Biaxial strain in the (0001) plane as a handle on the mean nearest-neighbour distance of Bi2Te2S (R-3m)

Here's the question: at which biaxial strain in the (0001) plane does the mean nearest-neighbour distance of Bi2Te2S (R-3m) reach 3.0043 Å, to within 0.0010 Å? We answer it with PBE+D3(BJ) calculations in GPAW. The runs available to us cover -0.8, 0, +0.8 and +1.6 %, and nothing in between.

At 0 %, the first calculation comes out at 3.0071 Å. So far the result is too high. We know that stretching a crystal usually moves its atoms apart. That points us to −0.8 %, which comes out at 3.0004 Å. Neither −0.8 % nor 0 % gets within the tolerance, even though 3.0043 Å lies between their results and they are neighbouring settings. So no setting fits. 0 % is the nearer one at 3.0071 Å, and a straight-line estimate gives about −0.33 %.